## A screen of crystals that contain iron for a chosen density

We search 14 crystals that contain iron for a density of 10.24 g/cm³, within 0.30 g/cm³, and calculate the density for one candidate at a time with PBEsol in the unnamed code. Each candidate comes with a known mean atomic mass, listed in the table below.

| candidate | structure | mean atomic mass (u) |
|---|---|---|
| FeRuTeC | Pmn2_1 | 74.1 |
| FeCoPt6 | I4/mmm | 160.7 |
| MnFeCo | P3m1 | 56.6 |
| KFeF3 | cubic perovskite | 30.4 |
| VFeO3 | R3c | 31.0 |
| Fe2Pb | P6_3/mmc | 106.3 |
| Fe2Co3Pd3 | Fmmm | 76.0 |
| Fe2CoNi2 | R3m | 57.6 |
| FeF2 | rutile | 31.3 |
| Fe5Ni | Cmmm | 56.3 |
| MnFe3Co2Pt2 | Pmmm | 91.3 |
| ZnFe2Ni3 | P4/mmm | 58.9 |
| Fe2SiGe3 | I4mm | 59.6 |
| TiVFeO5 | Amm2 | 29.3 |

Earlier results show a trend for crystals that contain iron. When their mean atomic mass is higher, their density is mostly higher as well, so I let this guide the choice. The first candidate is VFeO3, and its density is 5.33 g/cm³. With the result below the target, we turn to a higher mean atomic mass. The candidate Fe2Co3Pd3 has a mean atomic mass of 76.0 u and gives 10.17 g/cm³. The search stops here, after two runs, because this crystal meets the target closely enough.